Using Quantum ESPRESSO and PBE0, a series of runs was performed on RbIO4 (F-43m) to locate the pressure at which its band gap equals 4.33 eV within 0.03 eV. Before these calculations, all structures were relaxed with PBE. Runs can be carried out at 0, 1.5, 3 and 6 GPa and at no other settings.

At 0 GPa, the initial calculation yields 4.69 eV. With the first run at the outermost setting and its value too high, only settings on the opposite side are left to consider. The next run, at 3 GPa, gives 4.35 eV. This result is close enough to the target, within the stated tolerance, and the search ends at this point.